This memo tracks a search: for Ni3PdSi4 (Pm), what share of Ni replaced by Ir brings the volume per atom to 13.011 Å³ within 0.090 Å³? Each run uses r2SCAN in the unnamed plane-wave code. For this study, runs are limited to 0, 16.7, 50, 83.3 and 100 %, with nothing in between.

At 83.3 %, the first result is 14.101 Å³. Too high so far. One run is not enough to know which way to go, so a second one at 16.7 % follows, giving 12.986 Å³. That result is within the tolerance, which wraps up the search after two runs. Exactly 13.011 Å³ would fall at about 18.2 %, going by interpolation between the runs.